Runs with PBE+D3(BJ) in Quantum ESPRESSO 7.5 are used to find the pressure that brings the lattice parameter c of SnS2 (CdI2 type) to 5.4739 Å, within 0.0200 Å. The choice is limited to 0, 1.5, 3, 4.5 and 6 GPa, since runs are possible only there.

The first run, at 6 GPa, gives 5.3034 Å. So far the result is too low, and pressure usually shortens the lattice parameters. The search therefore continues with 4.5 GPa, giving 5.3794 Å. Through the last two results, a straight line meets the target at about 2.6 GPa, so the next run is at 3 GPa. It gives 5.4672 Å. That is close enough to 5.4739 Å. The search needed three runs in all.